I looked for the thickness of a hydrogen-capped film with (001) faces at which the electron affinity of SiGe2 (Cmcm) reaches 3.814 eV, within 0.010 eV, by calculating it with PBE in VASP 6.6.1. Only 6.6, 9.9, 13.1 and 16.4 Å can be used as settings.

I started at 16.4 Å, which gives 4.023 eV.

First run: an extreme setting, and the value is too high. There is nothing further out in that direction, so the search moves the other way. 9.9 Å gives 3.935 eV.

That moved the result toward the target without reaching it, so the next run was further along, at 6.6 Å. It yields 3.813 eV.

That is close enough to the target of 3.814 eV, and no further runs were needed.